The task is to find, among 11 crystals of four elements, a crystal whose minimum direct gap is 6.92 eV within 0.20 eV. The calculations use HSE06+D3 in VASP. They are done one candidate at a time.

The volume per atom of every candidate is known from earlier calculations. Here they are.

```
candidate            volume per atom (Å³)
RuC3Br2O3 (C2/m)                    20.31
FeSn2C6N6 (P-3)                     16.59
HC4BrN (P-1)                        14.22
H4SeCN2 (P2_1/c)                    13.05
H4CN2O (Pnma)                        8.16
H4CSN2 (P-42_1m)                    12.47
H4CN2O (P-42_1m)                     8.87
Bi2Sb2Te3S3 (Pm)                    29.98
H5C5SN3 (P-1)                       10.86
Mg2Sc2Te2S3 (P-3m1)                 26.09
H4SeCN2 (P-42_1m)                   13.77
```

For crystals of four elements, volume per atom and minimum direct gap tend to move in opposite directions. A larger volume per atom mostly means a smaller minimum direct gap. This trend steers the search.

The first candidate is RuC3Br2O3. Its minimum direct gap comes out as 3.59 eV.

The result is too low. H4CN2O (Pnma) has a smaller volume per atom, namely 8.16 Å³. It comes out at 6.91 eV.

That crystal meets the target of 6.92 eV. The search ends after two runs.